Finding among crystals that contain gold a crystal with a target shear modulus

We searched among 12 crystals that contain gold for one with a shear modulus of 47.6 GPa, within 0.7 GPa, calculating the shear modulus of one candidate at a time with EAM in LAMMPS. Each candidate's volume per atom had been calculated earlier. The values were as follows.

| candidate | structure | volume per atom (Å³) |
|---|---|---|
| Fe2Co3Au3 | Pmmm | 13.39 |
| NiAu7 | Fm-3m | 16.32 |
| Au6PdPt | P4/mmm | 16.41 |
| Ag7Au | Pmm2 | 17.10 |
| Ag5AuPt6 | I4/mmm | 15.78 |
| Ni2Au | C2/m | 13.13 |
| Ni3Au2 | R-3m | 13.72 |
| NiAu2Pd | P4/mmm | 14.94 |
| Ag6Au7 | R-3m | 17.81 |
| Ni3Au | Cu3Au type | 12.37 |
| Ni7Au | P4/mmm | 11.60 |
| Au2PdPt | P-6m2 | 15.99 |

For crystals that contain gold, earlier results indicated that a larger volume per atom mostly went with a lower shear modulus. We used this to choose among the candidates. A first run was made for Ag5AuPt6, giving 45.5 GPa. Since the value was below the target, the search moved to a smaller volume per atom with NiAu2Pd, at 14.94 Å³, which gave 39.4 GPa. The calculation for NiAu2Pd moved the result away from the target. The rule of thumb had not held here, so volume per atom could not be the whole story, and we went on. Since the value was below the target, the search moved to a smaller volume per atom with Fe2Co3Au3, at 13.39 Å³, which gave 47.8 GPa. With the value inside the tolerance around the target of 47.6 GPa, this crystal was the answer, found after three runs.